We now ask which of 12 crystals of space group C2/m has a formation energy of −2.4058 eV/atom, within 0.1000 eV/atom. The formation energy is calculated with PBE in VASP, one candidate at a time. The table below summarizes the mean nearest-neighbour distance of each candidate, taken from earlier calculations.

```
candidate,mean nearest-neighbour distance (Å)
MgAl10In,2.850
WMo6,2.739
Pb6Te5O,2.953
FePd3,2.686
Hf2VWO8,2.002
CsKCr4As4,2.618
Sc4AlGaN6,2.154
Sc2Ga2SiO8,1.860
Li2Al3CuO6,1.909
NaCuO2,1.996
Mg3ZnO4,2.126
YTaPb2S6,2.570
```

In earlier results for crystals of space group C2/m, crystals whose mean nearest-neighbour distance is larger mostly have a formation energy that is higher. This gives us a reasonable order in which to try the candidates.

1. The first candidate is FePd3, and its formation energy comes out as −0.0635 eV/atom.
2. We are above the target, and a crystal with a smaller mean nearest-neighbour distance comes next: Li2Al3CuO6, at 1.909 Å. Its result is −2.3954 eV/atom.

That matches the target of −2.4058 eV/atom, so this is the crystal we wanted, and the search is complete after two runs.